Calculations with PET-OMat-S in UPET 0.3.1 are used to find the pressure at which TiSiO4 (P-3m1) has a lattice parameter a of 5.423 Å. A deviation of up to 0.007 Å is accepted. The search is limited to the settings 0, 2, 4, 6 and 8 GPa, since runs are possible there and nowhere else.

The first run, at 0 GPa, gives 5.464 Å. So far the result is too high. It is known that pressure usually shortens the lattice parameters. This points to 4 GPa as the next setting, which gives 5.387 Å. A straight line through the last two points crosses the target at about 2.1 GPa. Of the available settings, 2 GPa is nearest. It gives 5.425 Å. This is within the tolerance, and the search ends after three runs.